At which biaxial strain in the (0001) plane does the band gap of AlSb (wurtzite) come to 0.885 eV, within 0.010 eV? We answer this with calculations using PBE in GPAW 26.7.0. The setup permits runs at -0.5, 0, +0.5 and +1 %. No intermediate or further settings enter the calculation.

We start at 0 % and obtain 0.960 eV. We are above the target and do not yet know the direction, so we probe +0.5 %. The result is 0.890 eV. This is close enough to the target of 0.885 eV, and the protocol ends after two runs.